The task is to find the biaxial strain in the (11-20) plane that brings the volume per atom of Si (P6_3/mmc) to 20.5 Å³, within 0.1 Å³. Each run is a calculation with PBEsol in GPAW. The calculations are limited to the settings 0, +1, +2 and +3 %.

Step 1: run at +3 %. The value is 21.0 Å³. We have a value that is too high. It is known that stretching a crystal usually gives it more volume. That points the search toward +2 %. With +2 % we obtain 20.7 Å³. We draw a straight line through the last two results. It meets the target near +1.3 %. We run at +1 %, the closest setting, and get 20.4 Å³. That is close enough to 20.5 Å³. No further run is needed.

The table below lists all runs described above. They appear in the order in which they were made.

```
strain (%),volume per atom (Å³)
3,21.0
2,20.7
1,20.4
```